Screening crystals of space group R-3 for a given Debye temperature

This section identifies which of 12 crystals of space group R-3 reaches a Debye temperature of 404 K to within 10 K. Each candidate is calculated in turn with PET-OMat-S in UPET.

The mean atomic mass of each candidate is already known and is listed below.

| candidate | mean atomic mass (u) |
|---|---|
| MgCo4S6 | 41 |
| MgGeO3 | 29 |
| KSbN2O8 | 26 |
| Na2WSnO6 | 44 |
| W3MoO12 | 52 |
| FeCo3Se8 | 72 |
| Li2NbBiO6 | 41 |
| MgSiO3 | 20 |
| MgSnO3 | 38 |
| MgCdC2S6 | 35 |
| FeNiC2O6 | 23 |
| La3Ni2 | 107 |

For crystals of space group R-3, earlier results indicate that the Debye temperature is mostly lower where the mean atomic mass is higher. This trend guides the search. Na2WSnO6 is calculated first and gives a Debye temperature of 468 K. To lower the result, we select W3MoO12, with a higher mean atomic mass of 52 u. Its value is 609 K. With W3MoO12, the result departs further from the target, contrary to expectation. Factors other than the mean atomic mass therefore matter, and we continue. Being above the target, the result calls for a higher mean atomic mass. The next candidate, FeCo3Se8 at 72 u, gives 401 K. This crystal meets the target, and no further candidates are examined.